For KScNb2O6 (P4/mmm), the goal is a volume per atom of 11.928 Å³, with a tolerance of 0.060 Å³. The setting to vary is the pressure, and each run is a PBE calculation in VASP. The available runs cover 0, 5, 10, 15 and 20 GPa and nothing in between.

Starting from 20 GPa, the calculation gives 11.701 Å³.

It is known that pressure lowers the volume per atom. With the current value too low, the search moves to 15 GPa and obtains 11.932 Å³.

This result falls inside the tolerance, and the search stops here.

By interpolation between the runs, the setting for exactly 11.928 Å³ is roughly 15.09 GPa.